## A screen of crystals that contain silicon for a chosen band gap

The task is to find, among 11 crystals that contain silicon, a crystal with a band gap of 2.99 eV, within 0.10 eV. Each candidate is calculated in turn with RPBE in GPAW 26.7.0. All calculations start from structures relaxed earlier with PBE.

We already have the mean atomic mass for all candidates, as listed below.

| candidate | structure | mean atomic mass (u) |
|---|---|---|
| ZrSi2O6 | C222 | 27.04 |
| Mg2SiO4 | P6_3mc | 20.10 |
| SiGe | NiAs type | 50.36 |
| Hf6TaSi7 | C2/m | 103.46 |
| NbSiC2 | P3m1 | 36.25 |
| Ti4Ni4Si3Ge | Pm | 48.59 |
| SiGe | R-3m | 50.36 |
| Si2Ge | Cm | 42.93 |
| SiC | P6_3mc | 20.05 |
| SiSn | P-6m2 | 73.40 |
| Co2RuSi | Heusler | 61.76 |

Among crystals that contain silicon, a higher mean atomic mass has mostly gone with a smaller band gap in earlier results, which helps us decide what to try.

1. First up is SiGe (R-3m). Its band gap is 0.45 eV.
2. Too low. We move to Mg2SiO4, whose mean atomic mass is lower at 20.10 u, and get 2.96 eV.

This crystal is the one we were looking for, and the search stops here.